**Dependence of the volume per atom of W (bcc) on biaxial strain in the (001) plane**

For W (bcc), the biaxial strain in the (001) plane was sought at which the volume per atom equalled 15.17 Å³ to within 0.04 Å³. The volume per atom was calculated with r2SCAN using VASP 6.6.1. The calculations were restricted to -4.5, -3, -1.5 and 0 %, and no other settings were available.

The search began at 0 %, where the result was 15.71 Å³. The current value was too high, and because stretching a crystal usually gives it more volume, the search turned to the side this implied. At -3 % the result was 15.14 Å³. This value satisfied the tolerance set for the target, and the search finished after two runs in total.